The search here runs through 12 crystals of two elements, looking for a volume per atom of 25.2 Å³ within 0.6 Å³. Each candidate is calculated in turn with PBE, using the unnamed plane-wave code.

Each candidate comes with a known mean atomic mass, shown in the following table.

```
candidate,mean atomic mass (u)
NaNb (rock salt),57.9
Si4Se (P-6m2),38.3
Mg2Cl (Pnnm),28.0
Sn5As3 (Pm-3m),102.3
GeP4 (Cmmm),39.3
Sr3N (I4/mmm),69.2
Cs3Hf (Cu3Au type),144.3
Ge3N (P-4m2),58.0
BiP2 (P4/mbm),90.3
SnTe (Pmmm),123.2
LiH (zinc blende),4.0
WO3 (P6/mmm),58.0
```

For crystals of two elements, earlier calculations suggest that the volume per atom is mostly larger when the mean atomic mass is higher. The choice of candidates follows that trend.

Starting with GeP4, the calculation gives 17.8 Å³.

Below the target, then. Next in line is Ge3N, chosen for its higher mean atomic mass of 58.0 u, and it gives 17.9 Å³.

Since the value is below the target, BiP2 follows, its mean atomic mass of 90.3 u being higher. It returns 25.6 Å³.

This is the crystal the search was looking for, found after three runs.